# Search over biaxial strain in the (010) plane for a target band gap in Si (C2/m)

At which biaxial strain in the (010) plane does the band gap of Si (C2/m) come to 0.758 eV, within 0.020 eV? rSCAN calculations in Quantum ESPRESSO 7.5 were used to find out. The crystal structures had been relaxed with HSE06 beforehand. No runs could be made outside the settings 0, +1.2, +2.4 and +3.6 %.

Run one was done at 0 % and gave 0.355 eV. The initial setting was at one end of the range, and the result was too low. All remaining candidates lay on one side of it. The next run used +1.2 % and gave 0.530 eV. The last two runs, joined by a straight line, indicated about +2.8 %. At +2.4 %, the closest available, the result was 0.689 eV.

The change was in the right direction but too small. A run further on, at +3.6 %, gave 0.759 eV. This satisfied the target value, 0.758 eV, within the tolerance. The search was stopped after four runs. The runs, interpolated, gave about +3.58 % as the setting for exactly 0.758 eV.